**Finding the biaxial strain in the (110) plane at which BP (zinc blende) reaches a target density**

We sought the biaxial strain in the (110) plane at which the density of BP (zinc blende) reaches 3.046 g/cm³, within 0.006 g/cm³, using PBEsol calculations in VASP. Within this study, runs can be made at -0.75, 0, +0.75 and +1.5 % and at no other setting.

At 0 %, the initial calculation yields 3.003 g/cm³. At this stage the result was too low. It is known that stretching a crystal usually lowers its density, so -0.75 % was chosen next, giving 3.042 g/cm³. This lies within the tolerance, and the search for 3.046 g/cm³ ended after two runs.